At which biaxial strain in the (010) plane does the volume per atom of FeCoB2 (P2_1/m) come to 7.81 Å³, within 0.01 Å³? This is answered with calculations using PBEsol in VASP. The choice is limited to -1.2, 0, +1.2 and +2.4 %, because runs were possible only at these settings.

A first run at 0 % results in 7.64 Å³.

Up to this point the value was too low. It is known that stretching a crystal usually gives it more volume, so the search moved to +1.2 % and obtained 7.72 Å³.

From a straight line through the last two runs, the target should be reached near +2.5 %. The run at +2.4 %, the nearest available setting, gives 7.81 Å³.

The difference from the target is within the tolerance, and the search was complete after three runs.

The complete set of runs, in the order in which they were made, is shown in the table below.

```
strain (%)  volume per atom (Å³)
0                           7.64
1.2                         7.72
2.4                         7.81
```